At which share of Ag replaced by Cu does the formation energy of BaAg2O2 (I4_1/amd) reach -1.37 eV/atom, within 0.01 eV/atom? I answer this question with r2SCAN calculations in VASP. I can only run the calculation at the following settings: 0, 25, 50, 75 and 100 %.

At 50 % the calculation gives -1.43 eV/atom.

Since the result lies below the target and one run says nothing about the direction, I add a run at 0 %, which gives -1.32 eV/atom.

The linear estimate from the last two runs puts the target at about 23 %. The nearest setting I can use is 25 %, and there I get -1.37 eV/atom.

This is within the tolerance, so the search ends here.